Our task is to find, among 9 crystals of three elements, a crystal whose density equals 5.904 g/cm³ within 0.100 g/cm³. Calculations with rev-vdW-DF2 in VASP are carried out for one candidate at a time. The known values of the mean atomic mass for the candidates are given in the following table.

```
candidate  structure  mean atomic mass (u)
PtWSe4         P-3m1                 115.8
Ge5Sn3Se8         P1                  84.4
Ga3In5Se8       P3m1                  88.4
MgPbO2        P4/nmm                  65.9
CrPtSe4         P2/m                  93.8
ScBN2           Pmma                  20.9
Mo3Se4O5        Amm2                  57.0
LaAl3Pt         I4mm                  83.0
ZnGeO2        Cmc2_1                  42.5
```

For crystals of three elements, earlier results indicate that the density is mostly higher where the mean atomic mass is higher. The choice of candidate is guided accordingly.

Starting with CrPtSe4, we obtain 7.637 g/cm³.

This is too high, so a crystal with a lower mean atomic mass is taken next: MgPbO2, with a mean atomic mass of 65.9 u. It gives 5.988 g/cm³.

This meets the requirement, and the search is complete after two runs.